### Selection of a crystal with a given band gap from crystals of four elements

For 15 crystals of four elements, the band gap is computed one by one with LDA using GPAW 26.7.0, until a value of 1.395 eV within 0.100 eV is found. Prior to these calculations, all structures were relaxed using PBE.

The mean atomic mass of each candidate is already known and is listed below.

```
candidate,mean atomic mass (u)
Mg6Te3SeS2 (P-62m),55.98
Zn3Pb5SeS7 (P3m1),95.97
RbLiTa2O6 (R3m),55.03
NbSiSnC (P3m1),62.93
GaNiCuPd (F-43m),74.60
Al2Ga2InAs5 (Imm2),68.28
ZnInNiP (P3m1),67.47
FeCoW4B4 (C2/m),89.34
Li6TaNbO16 (C2),23.81
In3SbAsP (P3m1),95.35
LaLu2YO6 (P-3m1),67.38
Zr2HfTaN4 (P3m1),74.74
Al12SbAsP10 (Amm2),34.59
Ca2Zn2SeS3 (P3m1),48.26
Sr2Pb2As3Cl3 (Cm),92.08
```

The choice is guided by earlier results for crystals of four elements, in which the band gap is mostly smaller where the mean atomic mass is higher.

The search is begun with ZnInNiP, for which 0.000 eV is obtained.

The value falls short of the target. Next, Ca2Zn2SeS3 is chosen for its lower mean atomic mass (48.26 u), and 1.394 eV is obtained.

The target, 1.395 eV, is met by this crystal, which is therefore the one sought.